# ZrCo5RuGe6 (Cmm2): matching a target density by varying the biaxial strain in the (010) plane

The task was to set the biaxial strain in the (010) plane so that ZrCo5RuGe6 (Cmm2) had a density of 8.830 g/cm³, within 0.030 g/cm³. Calculations with MACE-MPA-0 in MACE answered it. The answer had to come from runs at -3, -1.5, 0, +1.5 and +3 %. Those were the only settings allowed.

First we tried 0 %. That gave 8.580 g/cm³. So far the result was too low. It is known that stretching a crystal usually lowers its density. That pointed to −3 % as the next setting. The run gave 8.897 g/cm³. The target lay between the results at −3 % and 0 %. So we tried −1.5 %, between them. It gave 8.738 g/cm³. No setting met the tolerance. The target of 8.830 g/cm³ lay between the results of two neighbouring settings, −3 % and −1.5 %. Of the two, −3 % came closer, with 8.897 g/cm³. Joining the two results by a straight line gave about −2.4 % for the target.